The search is for one of 8 crystals of space group P2_1 with a band gap of 3.95 eV, give or take 0.20 eV. Each candidate is calculated in turn with HSE06 in VASP 6.6.1. Before these calculations, the structures had been relaxed with PBE.

The table below gives the mean atomic mass, which is known for all candidates:

<table>
<tr><th>candidate</th><th>mean atomic mass (u)</th></tr>
<tr><td>TiSiN2O</td><td>24.0</td></tr>
<tr><td>AlPO4</td><td>20.3</td></tr>
<tr><td>ZrTiO4</td><td>33.8</td></tr>
<tr><td>SiGeN2O</td><td>28.9</td></tr>
<tr><td>Ru2SiGe</td><td>75.7</td></tr>
<tr><td>HfTiO4</td><td>48.4</td></tr>
<tr><td>Ru2Sb2TeS</td><td>100.9</td></tr>
<tr><td>ZrHfO4</td><td>55.6</td></tr>
</table>

Among crystals of space group P2_1, a higher mean atomic mass has mostly gone together with a smaller band gap in earlier results. That helps decide which candidate to try.

1. The search begins with Ru2SiGe, giving 0.62 eV.
2. That is too low, so the next pick has a lower mean atomic mass: ZrTiO4, at 33.8 u. It gives 4.12 eV.

This is the crystal we were looking for.